To find a crystal among 10 crystals that contain sodium with a mean nearest-neighbour distance of 2.9309 Å to within 0.0300 Å, sequential PET-OMAD-S calculations were carried out in UPET. The table below gives the known mean atomic mass of each candidate.

```
candidate  structure  mean atomic mass (u)
CsKNaYCl6      F-43m                  49.7
Na4Br3Cl       Pm-3m                  45.9
Na6ZnSb2        C2/m                  49.6
NaLiTeSe        P3m1                  59.1
NaBr            Cmcm                  51.4
NaLiTe2     P6_3/mmc                  71.3
NaCuCl2         Amm2                  39.4
NaInTeSe        C2/m                  86.1
NaSi2N3       Cmc2_1                  20.2
NaF        rock salt                  21.0
```

Among crystals that contain sodium, a higher mean atomic mass had mostly gone with a larger mean nearest-neighbour distance in earlier results, and this was used to select the next candidate. The first candidate was NaF, with a calculated mean nearest-neighbour distance of 2.3239 Å. To raise the result, we selected NaBr, whose mean atomic mass of 51.4 u was higher, and obtained 2.9198 Å. This crystal was therefore identified as the one sought, and the search ended after two runs.